Tuning the lattice parameter a of AlAgS2 (I-42d) through the pressure

The question here is at which pressure the lattice parameter a of AlAgS2 (I-42d) reaches 5.605 Å, within 0.003 Å, and we answer it with PBEsol calculations in VASP. Keep in mind, though, that runs are possible at 0, 1, 2 and 3 GPa and nowhere in between.

First we try 0 GPa. That gives 5.627 Å.

What we have so far is too high. Physics helps here: pressure usually shortens the lattice parameters. Following that, the next setting is 2 GPa, and it gives 5.586 Å.

Following a straight line through the last two results lands us near 1.1 GPa. Running at the closest setting, 1 GPa, we get 5.606 Å.

That is close enough, and with three runs made the search is finished.